For 9 crystals that contain silicon, the question is which one has a density of 5.120 g/cm³ within 0.200 g/cm³. Runs use PET-OMat-S with UPET, one crystal at a time. For every candidate the mean atomic mass is available beforehand:

```json
[
  {"candidate": "CoAuSi4", "structure": "R-3m", "mean atomic mass (u)": 61.4},
  {"candidate": "SiGe4Sn4C", "structure": "Imm2", "mean atomic mass (u)": 80.5},
  {"candidate": "Fe4Co2SiGe", "structure": "P-4m2", "mean atomic mass (u)": 55.2},
  {"candidate": "ZrTi6PtSi8", "structure": "Pm", "mean atomic mass (u)": 49.9},
  {"candidate": "BaNa2Si4", "structure": "Ima2", "mean atomic mass (u)": 42.2},
  {"candidate": "PdIrSiGe", "structure": "Pmn2_1", "mean atomic mass (u)": 99.8},
  {"candidate": "HfTiNb2Si4", "structure": "Pm", "mean atomic mass (u)": 65.6},
  {"candidate": "CoIrSi2", "structure": "Pmn2_1", "mean atomic mass (u)": 76.8},
  {"candidate": "Nb2Si3C5", "structure": "R3m", "mean atomic mass (u)": 33.0}
]
```

Among crystals that contain silicon, a higher mean atomic mass has mostly gone with a higher density in earlier results. The choice of the next candidate relies on this, within crystals that contain silicon only.

Starting with CoIrSi2, the calculated density is 9.651 g/cm³. Too high: the search moves to a lower mean atomic mass, choosing BaNa2Si4 (42.2 u). The result is 2.616 g/cm³. A straight line through the last two results puts the target at a mean atomic mass of about 54.5 u. Fe4Co2SiGe comes nearest among those left (55.2 u) and gives 8.071 g/cm³. Linear estimate: a mean atomic mass of about 48.2 u. The nearest remaining candidate, ZrTi6PtSi8 (49.9 u), gives 5.400 g/cm³. Search ended without a match. The results so far and the search rule place the wanted crystal at a mean atomic mass between 42.2 u and 49.9 u, but none of the untried candidates falls in that range. The closest result was that of ZrTi6PtSi8, at 5.400 g/cm³.